Screening of crystals that contain aluminium for a specified bulk modulus

Using MACE-MPA-0 in MACE 0.3.16, we calculated the bulk modulus for one candidate at a time in order to find which of 13 crystals that contain aluminium reaches 179.1 GPa within 5.0 GPa.

Earlier calculations provide the formation energy of each candidate. These are collected in the following table.

```
candidate,structure,formation energy (eV/atom)
Al3InO6,C2/m,-2.71
Al4CuIr,I422,-0.47
NbAlN2,R-3m,-0.99
AlIn3Sb2P2,Cmm2,-0.19
ScTiAl2O6,R3,-3.19
Al8Cu2PtIr,C222,-0.47
Al3GaIn2P6,Cm,-0.45
Cr2AlGe,P6_3/mmc,0.17
AlB2Sb2As,P3m1,0.15
Al2Ir,P-62m,-0.78
Al5Sb2As2P,Cm,-0.35
AlGa3S6,R3,-0.61
Al7CoCu4Ir4,Cmm2,-0.54
```

The selection relied on a trend seen in earlier results for crystals that contain aluminium, in which a higher formation energy usually accompanies a lower bulk modulus.

We began with Al4CuIr, for which the bulk modulus was calculated to be 152.5 GPa. To raise the value, a candidate with a lower formation energy was selected. NbAlN2, with -0.99 eV/atom, gave 264.3 GPa. Joining the last two results by a straight line gives a formation energy of approximately -0.59 eV/atom for the target. The candidate nearest to this, AlGa3S6 (-0.61 eV/atom), returned 88.1 GPa. A straight line through the last two results places the target at a formation energy of about -0.81 eV/atom. Of the remaining candidates, Al2Ir (-0.78 eV/atom) comes closest, and it gave 183.3 GPa. As the value lies within the tolerance, this is the crystal sought, found after four runs.